### Searching crystals of space group R3m for a wanted band gap

We are looking for a crystal among 14 crystals of space group R3m whose band gap is 6.96 eV to within 0.20 eV. The band gap is calculated for one candidate after another, using PBE0@PBE in GPAW. Keep in mind that a different method, PBE, was used to relax the crystal structures before these calculations were done.

Here are the candidates with their mean atomic mass, which is known in advance.

\begin{tabular}{lr}
\hline
candidate & mean atomic mass (u) \\
\hline
MgZnSeS & 50.2 \\
InBN2 & 38.4 \\
K2ZrAlBO6 & 27.6 \\
RbClO3 & 33.8 \\
TaGaC2 & 68.7 \\
BaSnO2 & 72.0 \\
Al2CS & 24.5 \\
NaNbS3 & 42.4 \\
Li2ZrAlBO6 & 21.7 \\
Zr4SeS7 & 55.7 \\
Sn4SeS7 & 64.9 \\
NaHClF & 19.6 \\
CaMgPt3O8 & 59.8 \\
Na2ZrAlBO6 & 24.6 \\
\hline
\end{tabular}

A useful guide here comes from earlier results for crystals of space group R3m. In these, a higher mean atomic mass is mostly found together with a smaller band gap, and we chose candidates accordingly. We begin the search with MgZnSeS and obtain a band gap of 3.33 eV. The result is below the target. Following the rule of thumb, we turn to a lower mean atomic mass and try NaHClF (19.6 u), which gives 6.87 eV. This is the crystal we were looking for, so the search ends here after two runs.